Goal: find, among 13 crystals of space group Cm, a crystal whose minimum direct gap is within 0.200 eV of 3.465 eV. The minimum direct gap of each candidate is calculated separately with PBE in CP2K. The geometries come from a prior relaxation with r2SCAN.

The mean atomic mass of each candidate is already known and listed below.

```
candidate     mean atomic mass (u)
Al5In2As6P                    60.4
Y2HfSiO7                      45.1
LaAl2Bi5O12                   71.5
Al2GaInSe6                    71.2
YSc3Al2N6                     30.1
ZrHf2TiO8                     52.0
LuAlGa2O6                     43.7
AlInO3                        38.0
YGaIn2N4                      55.5
GaAlAs2                       61.6
Y2TiSiO7                      33.3
Y2ZrSiO7                      37.2
Al3Ga3Sb4As2                  77.2
```

The search draws on a trend seen earlier for crystals of space group Cm: a higher mean atomic mass mostly comes with a smaller minimum direct gap. Candidate 1, Al3Ga3Sb4As2, yields 0.427 eV. The result falls short of the target. Moving to a lower mean atomic mass, we take Y2HfSiO7 (45.1 u), which gives 4.854 eV. From a straight line through the last two points, the target lies at a mean atomic mass of about 55.2 u, so YGaIn2N4, the nearest remaining candidate at 55.5 u, is next and gives 0.633 eV. The last two results, on a straight line, place the target near a mean atomic mass of 48.5 u. We take ZrHf2TiO8, the closest of the rest at 52.0 u, and obtain 3.114 eV. No untried candidate has a mean atomic mass between 45.1 u and 52.0 u, the range that the results and the search rule point to. The search therefore ends without a result after four runs. The closest computed value was ZrHf2TiO8's, 3.114 eV.